Screening of crystals of space group C2/m that contain antimony by volume per atom

To find a volume per atom of 32.7 Å³ within 0.6 Å³ among 13 crystals of space group C2/m that contain antimony, the candidates are calculated one by one with PBE in VASP 6.6.1.

Each candidate's mean atomic mass is known in advance and appears in the following table.

```
candidate,mean atomic mass (u)
CuSb2,102
Li7Sb,21
Sb2Te4O,110
AlB2Sb3,69
HfPb2Sb3,160
Sb2Se5,91
CaSb4,105
Ge2Sb2Se,94
CdSb2O4,60
Sc2InSb3,95
Sb5S2,96
Al4B3Sb,33
ZrSb4S3,84
```

Within crystals of space group C2/m that contain antimony, earlier results link a higher mean atomic mass to a larger volume per atom in most cases. The candidates are chosen accordingly.

The search starts with Sc2InSb3, whose volume per atom comes out as 28.3 Å³.

To raise the value, the next candidate is Sb2Te4O, with a higher mean atomic mass of 110 u. Its result is 37.5 Å³.

The last two results, joined by a straight line, point to a mean atomic mass of about 102 u. CuSb2, with 102 u, is the closest remaining candidate and gives 23.3 Å³.

Too low a value calls for a higher mean atomic mass, so CaSb4 (105 u) follows. It gives 32.5 Å³.

This crystal fulfils the condition, which concludes the search.